To find the strain along [010] under uniaxial stress that brings the volume per atom of EuZnAlP2 (P2_1/m) to 19.911 Å³ (within 0.010 Å³), a series of PBE calculations was run in VASP. Only the following settings can be checked: 0, +0.75, +1.5 and +2.25 %.

The first run, at 0 %, gives 19.852 Å³. At this stage the value is too low. Given that stretching a crystal usually gives it more volume, +1.5 % is the setting to try. It returns 19.974 Å³. Drawing a straight line through the last two results puts the target near +0.73 %. At +0.75 %, the nearest setting available, the result is 19.911 Å³. The result meets the target (19.911 Å³) within tolerance. Search complete.